Task: find the strain along [010] under uniaxial stress at which the transverse strain of CuAg5Sn2 (Pm) reaches -0.75 %, within 0.08 %. We answer this with r2SCAN calculations in the unnamed plane-wave code. Pick the setting from this list: -2, -1, +1 and +2 %. Other values cannot be run.

We start at -2 %. The result is 0.81 %. The value so far is too high. Since a crystal that is stretched in one direction usually shrinks across it, we move to -1 %. It gives 0.40 %. A straight line through the last two points crosses the target near +1.8 %. The closest setting we can run is +2 %. It gives -0.76 %. This lies within the tolerance. The search took three runs.